Picking a crystal by its effective electron mass from among crystals that contain tin

Using PBE in GPAW 26.7.0 with local orbitals, I searched 9 crystals that contain tin for an effective electron mass of 0.9 mₑ, within 0.1 mₑ, one calculation at a time. The geometries were relaxed beforehand, using PBEsol.

The table below lists the band gap for every candidate, taken from earlier calculations.

| candidate | structure | band gap (eV) |
|---|---|---|
| Ge3SnF8 | C2 | 3.66 |
| HfGe2SnO8 | I-4 | 2.38 |
| SnSiO4 | P2 | 2.36 |
| Li4SnO4 | P-1 | 2.65 |
| SiSn3C4 | P-43m | 1.68 |
| SiSnC2 | P3m1 | 1.04 |
| Si14GeSn | P-42m | 0.38 |
| GeSn3F8 | C2 | 3.28 |
| Si3SnO8 | C2 | 3.58 |

Among crystals that contain tin, earlier results suggest that a larger band gap mostly goes with a larger effective electron mass. That gave me a way to choose.

I began with HfGe2SnO8 and got 0.3 mₑ.

The value is too low, so the next candidate has a larger band gap: Ge3SnF8, at 3.66 eV, giving 0.9 mₑ.

This crystal fits the target of 0.9 mₑ, and I stopped there after two runs.